Crystals that contain silicon: locating a crystal by its bulk modulus

Among 10 crystals that contain silicon, I searched for a bulk modulus of 86.34 GPa within 2.00 GPa, running Tersoff in LAMMPS for one candidate at a time. Each candidate already has a calculated volume per atom from earlier work. These are the values:

| candidate | volume per atom (Å³) |
|---|---|
| Si7Ge3 (Imm2) | 20.766 |
| SiC7 (P-43m) | 6.734 |
| Si9Ge5 (Cm) | 20.910 |
| SiGe3 (P-4m2) | 21.935 |
| Si11Ge (Cm) | 20.234 |
| Si9Ge5 (R3m) | 20.908 |
| Si7C (P-43m) | 16.963 |
| Si9Ge (Imm2) | 20.276 |
| SiGe9 (R3m) | 22.347 |
| Si9Ge (Cm) | 20.274 |

Earlier results for crystals that contain silicon show that those with a larger volume per atom mostly have a lower bulk modulus. That guides the choice here.

I started with Si11Ge. Result: 95.80 GPa. The result is too high. Si7Ge3, whose volume per atom is 20.766 Å³ and so larger, gives 90.72 GPa. Too high. Moving to a larger volume per atom, I ran Si9Ge5 (Cm) (volume per atom 20.910 Å³) and got 89.44 GPa. Above target, so the next candidate has a larger volume per atom: SiGe3 at 21.935 Å³. It gives 80.91 GPa. Result after four runs: no hit. Based on the values so far and the search rule, the crystal being sought should have a volume per atom between 20.910 Å³ and 21.935 Å³, but none of the untried candidates falls in that range. Closest was Si9Ge5 (Cm) at 89.44 GPa.